We look among 9 crystals of space group P6/mmm for one whose basal-plane product of resistivity and mean free path equals 5.6 ×10⁻¹⁶ Ω m² to within 0.3 ×10⁻¹⁶ Ω m². Each candidate in turn receives an r2SCAN calculation in VASP 6.6.1. The starting point is the Fermi velocity of each candidate, which earlier calculations supply as follows.

\begin{tabular}{lr}
\hline
candidate & mean Fermi velocity (×10⁵ m/s) \\
\hline
YGa2 & 6.94 \\
ZrC2 & 8.63 \\
ZrP2 & 7.79 \\
TaP2 & 7.53 \\
AlP2 & 12.66 \\
LaPd2 & 4.58 \\
Al2Mo & 4.04 \\
TaB2 & 8.98 \\
MoB2 & 6.73 \\
\hline
\end{tabular}

The choice of the next candidate follows a trend seen in earlier results for crystals of space group P6/mmm: a higher Fermi velocity mostly comes with a smaller basal-plane product of resistivity and mean free path.

The first candidate is YGa2, and its basal-plane product of resistivity and mean free path comes out as 14.3 ×10⁻¹⁶ Ω m². The value lies above the target. We therefore choose AlP2, with a higher Fermi velocity of 12.66 ×10⁵ m/s, and obtain 4.8 ×10⁻¹⁶ Ω m². The value lies below the target. We therefore choose TaB2, with a lower Fermi velocity of 8.98 ×10⁵ m/s, and obtain 5.8 ×10⁻¹⁶ Ω m². This is the crystal the search looks for, and the search ends after three runs.